The task is to find the biaxial strain in the (110) plane at which BaO2 (I4/mmm) has a band gap of 2.156 eV, to within 0.004 eV. The calculations use PBEsol in ABINIT. Keep in mind that the structures were not relaxed with the same method: the relaxation was done with PBE. Our choice is restricted to -2, -1, 0, +1 and +2 %, because these are the only settings at which a run can be done.

We begin with -1 %, which gives 2.097 eV.

The result falls short of the target. To see which way to go, we make a second run at -2 %, giving 2.071 eV.

Drawing a straight line through the last two points, we expect the target at about +1.3 %. At +1 %, the nearest setting we can use, the result is 2.144 eV.

We moved in the right direction, just not far enough. The next run, at +2 %, gives 2.158 eV.

This matches the target of 2.156 eV within the tolerance, so the search stops after four runs.

To hit 2.156 eV exactly, interpolation between the runs suggests about +1.86 %.

The table below lists every run described above, in the order in which it was made.

```
strain (%)	band gap (eV)
-1	2.097
-2	2.071
1	2.144
2	2.158
```